Biaxial strain in the (001) plane as a means to set the minimum optical phonon frequency of SiO2 (rutile)

We determine, with PBEsol in Quantum ESPRESSO 7.5, the biaxial strain in the (001) plane at which SiO2 (rutile) attains a minimum optical phonon frequency of 211.9 cm⁻¹ to within 0.6 cm⁻¹. Calculations are available only at -1.5, 0, +1.5 and +3 %.

At 0 %, the result is 217.1 cm⁻¹. Too high, but the trend is not yet known. A second run at +1.5 % yields 221.5 cm⁻¹. A straight line through the last two runs reaches the target at about −1.8 %. The nearest available setting, −1.5 %, gives 212.0 cm⁻¹. This is within tolerance, and the search ends.

All runs described above are listed below in the order performed.

| strain (%) | min. optical phonon at Γ (cm⁻¹) |
|---|---|
| 0 | 217.1 |
| 1.5 | 221.5 |
| −1.5 | 212.0 |